# Finding the biaxial strain in the (001) plane that gives Zr5HfAgAu2 (Fmm2) a desired density of states near the Fermi level

At which biaxial strain in the (001) plane does the density of states near the Fermi level of Zr5HfAgAu2 (Fmm2) come to 0.542 states/eV per atom, within 0.008 states/eV per atom? We settle this by calculations with r2SCAN in VASP 6.6.1. Calculations are available only at the following settings: 0, +1.5, +3 and +4.5 %.

At +1.5 %, the first run gives 0.481 states/eV per atom. This is too low, and from one run alone we cannot tell which way to go. A second run at 0 % gives 0.475 states/eV per atom.

The last step went the wrong way, so we go to the other side, to +3 %, which gives 0.540 states/eV per atom. The result lies within the tolerance of the target value, so no further runs are needed.